The aim was to find the biaxial strain in the (001) plane for which the volume per atom of Sc6GaN7 (Immm) equals 10.81 Å³ to within 0.02 Å³. To this end, PBEsol calculations were run with VASP. Only the settings -1, -0.5, 0, +0.5 and +1 % can be used for the runs.

A first calculation was made at 0 %, yielding 10.97 Å³. A value that is too high has been obtained up to this point. Since stretching a crystal usually gives it more volume, the setting -0.5 % is selected next, and the result is 10.89 Å³. Drawing a straight line through the last two points yields about -1.00 % for the target. The next run was therefore performed at -1 %, giving 10.81 Å³. The tolerance is met, and the search is concluded with three runs in total.